This search finds the shear strain between [100] and [010] that gives TiSnPb2O6 (Pmm2) a band gap of 3.256 eV, within 0.002 eV. Each run is a G0W0@PBEsol calculation in VASP 6.6.1. The crystal structures were relaxed beforehand with PBE. No setting other than 0, +2.25, +4.5 and +6.75 % can be run.

Run one, at 0 %: 3.262 eV. Starting from an end of the range gave a value that was too high. All remaining settings lie on one side, and +4.5 % is next. The result is 3.237 eV. The target sits between the runs at 0 % and +4.5 %. The run at +2.25 % in between gives 3.256 eV. This is within the tolerance, so the search ends.